This search looks for the pressure that gives AlCuF4 (P-43m) a minimum direct gap of 2.667 eV, within 0.004 eV. Each run is a calculation with B3LYP in PySCF. The crystal structures were relaxed beforehand with r2SCAN. The calculations could be run only at 0, 2, 4 and 6 GPa.

At 0 GPa, the first calculation yields 2.643 eV. Starting at one end of the range gave a value below the target. The search can now only go in one direction. It continues with 2 GPa. The result there is 2.665 eV. This meets the target closely enough, and the search ends.